# Selecting among crystals of space group I-42m by band gap

The task is to find, among 13 crystals of space group I-42m, a crystal whose band gap is 2.464 eV within 0.100 eV. Each candidate is calculated in turn with PBE, using CP2K. From earlier calculations, the candidates have the following mean nearest-neighbour distances:

```
candidate	mean nearest-neighbour distance (Å)
Li3PTe4	2.61
La2CrO6	2.01
Ba3Sr3Pb2SO	2.97
Al4SbAs2P	2.46
ZrZnCu2Se4	2.48
Cu2ZnSnS4	2.35
BaSrTa2N2O4	2.21
ScAl2BiO6	1.99
KScTi2O6	2.06
KTi2BiO6	2.10
KLaTi2O6	2.11
Rb3NbSe4	2.81
HfTi3O8	1.91
```

Guide for the search: in earlier results for crystals of space group I-42m, a larger mean nearest-neighbour distance mostly came with a smaller band gap. Starting with KTi2BiO6, the band gap comes out as 1.965 eV. Below the target: the next choice is HfTi3O8, with a smaller mean nearest-neighbour distance of 1.91 Å, giving 2.485 eV. This is the crystal sought. It was found after two runs.